At what biaxial strain in the (001) plane does Ba2ZrTiO6 (P4/mmm) have a mean nearest-neighbour distance of 2.199 Å, within 0.002 Å? Rigid-ion Morse runs in LAMMPS 22 Jul 2025 are used to find out. At -2, -1, 0, +1 and +2 % a run is possible, and at no other setting.

Starting at +2 % yields 2.203 Å. The value so far is too high. Since stretching a crystal usually moves its atoms apart, the next setting is 0 %. It gives 2.178 Å. The target lies between the results at 0 % and +2 %. So +1 %, between them, comes next. It gives 2.192 Å. With +1 % and +2 % adjacent and the target of 2.199 Å between their results, the search can go no further. Each misses the tolerance. The closer one is +2 %, giving 2.203 Å. A line through both results meets the target at about +1.6 %.